The task for CdTe (zinc blende) is to find the biaxial strain in the (001) plane that brings its mean nearest-neighbour distance to 2.821 Å, within 0.001 Å, using PBEsol calculations in Quantum ESPRESSO 7.5. Available settings for the runs: 0, +0.5, +1 and +1.5 %, and no others.

Run 1, at +0.5 %, comes out at 2.818 Å. Current result is too low, and stretching a crystal usually moves its atoms apart. That points to +1.5 %, which comes out at 2.825 Å. Fitting a straight line to the last pair of runs points to about +0.93 %. At +1 %, the nearest setting on offer, the result is 2.821 Å. This meets the tolerance. Search finished.

For reference, here are the runs above in the sequence they were carried out.

| strain (%) | mean nearest-neighbour distance (Å) |
|---|---|
| 0.5 | 2.818 |
| 1.5 | 2.825 |
| 1 | 2.821 |